Calculations with optB88-vdW in SIESTA, made for one candidate at a time, are to find which of 14 crystals that contain arsenic has an effective hole mass of 2.79 mₑ, within 0.08 mₑ.

The band gap of every candidate is known from previous calculations and is collected in the following table.

\begin{tabular}{lr}
\hline
candidate & band gap (eV) \\
\hline
Al6AsP5 (Cm) & 1.612 \\
GaBAsP (R3m) & 0.890 \\
Al5As3P2 (R3m) & 1.554 \\
BAs (wurtzite) & 1.508 \\
AlGa2As3 (P6\_3mc) & 0.345 \\
K2CuAs (Cmcm) & 1.236 \\
HfTl2As2S6 (P-3) & 1.538 \\
Al4AsP3 (Amm2) & 1.465 \\
TiTl2As2S6 (P-3) & 0.875 \\
B6AsP5 (Cm) & 1.356 \\
AlIn2AsP2 (P3m1) & 0.440 \\
Al3Sb2As (I-4m2) & 0.965 \\
Sc2AsPO8 (I-4m2) & 3.651 \\
Ga6AsP5 (Cm) & 1.125 \\
\hline
\end{tabular}

Among crystals that contain arsenic, a larger band gap has mostly gone together with a larger effective hole mass in earlier results, and the choice of candidates follows this trend.

The calculation for the first candidate, AlIn2AsP2, yields 0.11 mₑ.

Since the value is too low, Sc2AsPO8 is chosen next for its larger band gap of 3.651 eV. It yields 2.77 mₑ.

The result agrees with 2.79 mₑ within the tolerance, which identifies this crystal as the one sought.